At what strain along [100] under uniaxial stress does the density of ZnSb (Pbca) reach 6.42 g/cm³, within 0.01 g/cm³? This is determined by calculations with MACE-MPA-0+D3(BJ) in MACE. Runs may be made at -2, -1, 0, +1 and +2 %. No other settings are possible.

A first run is made at 0 %. It gives 6.39 g/cm³. As stretching a crystal usually lowers its density, and the present result is too low, the setting -2 % lies on the appropriate side. Its run gives 6.44 g/cm³. A straight line through the last two runs reaches the target at about -1.2 %. The nearest setting available is -1 %, which gives 6.42 g/cm³. The target is 6.42 g/cm³, and this result falls within the tolerance. The search ends after three runs.